The band gap of Ga2InP3 (I-4m2) is to be brought to 0.78 eV, within 0.02 eV, by varying the shear strain between [100] and [001]. Each run is a PBEsol calculation in VASP. Runs are possible only at the following settings: 0, +2.25, +4.5 and +6.75 %.

Starting at 0 %, the result is 1.15 eV. Since the first run sat at one end of the range and came out too high, only the settings on the opposite side are left. +2.25 % is next and gives 1.11 eV. The step helped but did not reach the target. A run further on, at +6.75 %, yields 0.79 eV. The target 0.78 eV is met within the tolerance, and the search ends.